The task: find among 14 sheets that contain tin one whose band gap is 1.42 eV, within 0.10 eV. I worked through the candidates one at a time with PBEsol in VASP. For each candidate, the mean nearest-neighbour distance is known from earlier calculations. Here are the values.

| candidate | mean nearest-neighbour distance (Å) |
|---|---|
| GeSn2S3 | 2.4823 |
| CrSnTe3 | 2.7372 |
| GeSn2Te4Se2 | 2.7517 |
| HfSnSe4 | 2.6719 |
| ZrHfSnSe5S | 2.6076 |
| ZrHf2SnSe8 | 2.6671 |
| HfSnO4 | 2.0884 |
| ZnSnCl6 | 2.4506 |
| CaSn3O4 | 2.1695 |
| HfSnTe4 | 2.8735 |
| HfSn2Se3S3 | 2.5951 |
| Ge4SnSe3S7 | 2.4411 |
| HfSnS4 | 2.5367 |
| GeSn3Te3Se4S | 2.6597 |

Earlier results for sheets that contain tin show that those with a larger mean nearest-neighbour distance mostly have a smaller band gap, and I used this to guide my choice.

First up is ZnSnCl6, with a band gap of 3.09 eV.

That is too high, so next comes a crystal with a larger mean nearest-neighbour distance: GeSn2Te4Se2, with 2.7517 Å. It gives 0.00 eV.

Fitting a straight line to the last two results suggests a mean nearest-neighbour distance of about 2.6133 Å. The nearest remaining candidate, ZrHfSnSe5S with 2.6076 Å, gives 0.47 eV.

That is too low, so next comes a crystal with a smaller mean nearest-neighbour distance: GeSn2S3, with 2.4823 Å. It gives 1.35 eV.

With this, the search is over: this crystal is the one I was after.